We want the biaxial strain in the (001) plane at which Ta2O5 (C2/c) has a minimum direct gap of 5.90 eV. A deviation of up to 0.02 eV is acceptable. The calculations use GLLB-SC in GPAW 26.7.0. The geometries used here come from an earlier relaxation with r2SCAN. The allowed settings are -1.2, 0, +1.2 and +2.4 %, and no others.

Step 1: run at 0 %. The value is 5.79 eV.

We are below the target. To find the direction, we make a second run at −1.2 %. It yields 5.90 eV.

That is close enough to 5.90 eV. No further run is needed.